Choosing the strain along [010] under uniaxial stress for a desired uniaxial stress in Ga2O3 (C2/m)

This section determines the strain along [010] under uniaxial stress for which Ga2O3 (C2/m) attains a uniaxial stress of 2.50 GPa, to within 0.50 GPa, using GFN1-xTB calculations in tblite 0.8.0. Runs can be carried out only at -3, -1.5, +1.5 and +3 %, so the answer has to be found among these settings.

As a starting point, a run at -3 % yields -5.35 GPa. More stretching needs more tensile stress, as is known from physics. With the current value too low, this fixes the side on which the next setting lies, and -1.5 % was therefore run. Its result was -2.54 GPa. A straight line through the last two results reaches the target at about +1.2 %. The nearest available setting is +1.5 %, which gives 2.17 GPa. The value now agrees with the target of 2.50 GPa within the tolerance, and the search is complete after three runs.